The aim is to find the thickness of a film with (11-20) faces at which CrN (WC type) has a mean nearest-neighbour distance of 1.92 Å, to within 0.01 Å. Calculations were performed with SevenNet-0 using SevenNet 0.13.0. The search is restricted to the computed settings, namely 5.4, 6.7, 8 and 9.4 Å.

The first run, at 5.4 Å, gives 1.89 Å.

A value that is too low at the outermost setting leaves only one direction open. This was the outcome of the first run, and the search continued with 8 Å, which gave 1.92 Å. The result is close enough to 1.92 Å, so no further runs are needed. The search took two runs.